Which of the crystals of space group Pm has the wanted density of states near the Fermi level

This entry looks for a density of states near the Fermi level of 0.158 states/eV per atom, to within 0.008 states/eV per atom, among 8 crystals of space group Pm, calculating one candidate at a time with PBE+D3(BJ) in the unnamed code. Mean nearest-neighbour distances for each candidate, from earlier calculations:

| candidate | mean nearest-neighbour distance (Å) |
|---|---|
| ReMoS4 | 2.38 |
| TaSnSe2S2 | 2.53 |
| HfPtTe2Se2 | 2.63 |
| TiSnSe3S | 2.54 |
| NbSnSe2S2 | 2.53 |
| NbWS4 | 2.42 |
| NbSeS | 2.50 |
| ZrTiTe2Se2 | 2.65 |

Previous data on crystals of space group Pm link a larger mean nearest-neighbour distance to a lower density of states near the Fermi level in most cases, and that steers which candidate comes next.

1. A first calculation on TiSnSe3S returns 0.266 states/eV per atom.
2. With the value too high, HfPtTe2Se2 comes next for its larger mean nearest-neighbour distance of 2.63 Å, and it gives 0.163 states/eV per atom.

That matches the target within tolerance, and the search ends with this crystal.